# Search over share of In replaced by Ga for a chosen density of ScIn3O6 (R3)

The task is to find the share of In replaced by Ga at which the density of ScIn3O6 (R3) reaches 6.10 g/cm³, within 0.05 g/cm³. Each run is a WC calculation in GPAW. Runs are available only at the following settings: 0, 33.3, 66.7 and 100 %.

A first calculation at 33.3 % gives 6.25 g/cm³. Too high, but a single run cannot show which way to move. The second run, at 0 %, yields 6.49 g/cm³. Drawing a straight line through the last two results puts the target near 54 %. The next run uses 66.7 % and gives 6.00 g/cm³. Between 33.3 % and 66.7 % the result passes the target of 6.10 g/cm³, but both values stay outside the tolerance and no further setting is available. The best result is 6.00 g/cm³, at 66.7 %. A straight line through the two results reaches the target at about 53 %.